**Finding the pressure at which Ga2O3 (R-3c) attains a target lattice parameter a**

Calculations with SIESTA at the PBE+D3(BJ) level were used to find the pressure for which the lattice parameter a of Ga2O3 (R-3c) lies within 0.0020 Å of 5.0487 Å. Only a fixed set of settings could be run, namely 0, 1.5, 3 and 6 GPa.

A first run at 0 GPa resulted in 5.0708 Å.

It is known that pressure usually shortens the lattice parameters. Because the current value was too high, this pointed to 1.5 GPa as the next setting, and the run there gave 5.0599 Å.

A linear estimate from the last two results puts the target near 3.0 GPa. I used the closest available setting, 3 GPa, which gave 5.0500 Å.

This is within the tolerance, so the search ended there after three runs.